Locating a target effective electron mass within crystals that contain tellurium

The search concerns which of 16 crystals that contain tellurium has an effective electron mass of 0.57 mₑ to within 0.03 mₑ. Candidates are evaluated one by one using PBE+D3(BJ) in the unnamed plane-wave code.

The following table lists the candidates together with their band gap, taken from earlier calculations.

| candidate | band gap (eV) |
|---|---|
| Al2GaIn9Te3Se9 (P31m) | 0.52 |
| W2TeSe3 (P-6m2) | 0.64 |
| Al5Ga3Te2Se3S3 (P3m1) | 0.57 |
| ScSbTe3 (P3m1) | 0.69 |
| In8TeSe6S (Cm) | 0.30 |
| Mo3TeSeS4 (Cm) | 0.70 |
| GaIn3TeSe3 (Cm) | 0.31 |
| Al6In2Te2Se3S3 (P3m1) | 0.77 |
| W4Te3S5 (Cm) | 0.68 |
| In6TeSe2S3 (Cm) | 0.40 |
| W2Te3Se (P-6m2) | 0.43 |
| AlGa3Te2Se2 (P3m1) | 0.56 |
| GaInTeSe (Cm) | 0.31 |
| In4TeSeS2 (Cm) | 0.49 |
| Ga6TeSe2S3 (Cm) | 0.97 |
| AlGaTe2 (P3m1) | 0.50 |

For crystals that contain tellurium, it is known from earlier results that the effective electron mass is mostly larger where the band gap is larger. This relation is applied when candidates are chosen.

For In6TeSe2S3, chosen as the starting candidate, the effective electron mass is found to be 0.09 mₑ. Since this result is too low, a crystal with a larger band gap is selected next: Al5Ga3Te2Se3S3, with 0.57 eV, which gives 0.58 mₑ. This result is within the tolerance, so this crystal was identified as the one sought.